### Locating a crystal of a given minimum optical phonon frequency among crystals of space group P-42m

The target is a minimum optical phonon frequency of 106.9 cm⁻¹, within 5.0 cm⁻¹, among 9 crystals of space group P-42m. We evaluate the candidates singly with PET-OMat-S in UPET 0.3.1. The following table collects the bulk modulus of the candidates, taken from earlier calculations.

```
candidate	bulk modulus (GPa)
Al4As2PN	88.5
ScGaB2N4	216.2
YAl2InN4	144.7
ZnGa6SiN8	169.3
NaLi2ZrCuSe4	24.9
Si14GeSn	80.5
Si14SnPb	76.0
MgCdCu4Sn2S8	63.2
ScAl2GaN4	165.9
```

Earlier work on crystals of space group P-42m shows the minimum optical phonon frequency mostly rising together with the bulk modulus, so candidates with a higher bulk modulus are expected to have a higher minimum optical phonon frequency. We begin with MgCdCu4Sn2S8, which gives 50.3 cm⁻¹. The result falls short of the target. We therefore pick YAl2InN4, whose bulk modulus is higher at 144.7 GPa, and obtain 130.6 cm⁻¹. Since the value lies above the target, we choose a lower bulk modulus and calculate Al4As2PN (88.5 GPa), which gives 107.5 cm⁻¹. That meets the target of 106.9 cm⁻¹: Al4As2PN gives 107.5 cm⁻¹, after three runs in total.